# Finding the pressure at which H4C8N (P-1) reaches a target change in volume per atom

Here the pressure is varied until the change in volume per atom of H4C8N (P-1) comes to −5.91 %, allowing 0.40 % either way. Each run is an rVV10 calculation in the unnamed plane-wave code. Of all the settings one might want, only 1, 2, 3 and 4 GPa can actually be computed.

At 3 GPa the result is −12.37 %.

Since the result is too low and a single run cannot tell the direction, I checked 1 GPa as well. The result there is −5.76 %.

That counts as a match for the target, and the search is finished after two runs.